This part records a search among 9 films with (010) faces for an ionisation energy of 7.0 eV, within 0.1 eV. Each candidate was calculated on its own with LDA in GPAW. Before these calculations, the crystal structures were relaxed with PBEsol.

For reference, this table shows the band gap of each candidate from earlier calculations.

| candidate | crystal structure | film | band gap (eV) |
|---|---|---|---|
| SrSnS3(010) | Pnma | 5.8 Å | 1.412 |
| Si5Ge(010) | Imm2 | 5.8 Å, H-capped | 1.382 |
| Ga2HgSe2(010) | C2/m | 7.5 Å | 0.689 |
| HfSnS3(010) | Pnma | 3.7 Å | 1.912 |
| InI(010) | Cmcm | 12.5 Å | 1.388 |
| Al3InAs4(010) | Cm | 6.1 Å | 0.334 |
| Al5As2P3(010) | Imm2 | 9.8 Å | 0.927 |
| Li4TaAlO6(010) | Amm2 | 15.5 Å | 3.086 |
| GaHO2(010) | Pnma | 7.4 Å | 2.475 |

In my earlier results for films with (010) faces, those with a larger band gap mostly also have a higher ionisation energy. I used this to guide the choice, but only within films with (010) faces. The search began with Ga2HgSe2(010), which gave an ionisation energy of 4.8 eV. Since the result was too low, the next candidate needed a larger band gap. I chose GaHO2(010), with 2.475 eV, and got 7.0 eV. Since this result is within the tolerance, I stopped here. This is the crystal the search was for.